### The biaxial strain in the (001) plane at which Ba2HfTiO6 (P4mm) reaches a desired minimum direct gap

To find where the minimum direct gap of Ba2HfTiO6 (P4mm) comes to 2.39 eV, within 0.01 eV, we vary the biaxial strain in the (001) plane and calculate each setting with PBE in CP2K 2026.2. We take the structures as relaxed with PBEsol and do not relax them again. Each candidate setting must come from this list: -3, -1.5, 0, +1.5 and +3 %.

We start at 0 % and obtain 2.51 eV.

That is too high, and one run does not show which way to go, so we try +1.5 %. It gives 2.45 eV.

A linear estimate places the target around +3.0 %. We take the nearest setting, +3 %, and obtain 2.39 eV.

This one is within the tolerance, and the search finishes.

For reference, the table gathers all of these runs in the order they happened.

```
strain (%)  minimum direct gap (eV)
0                              2.51
1.5                            2.45
3                              2.39
```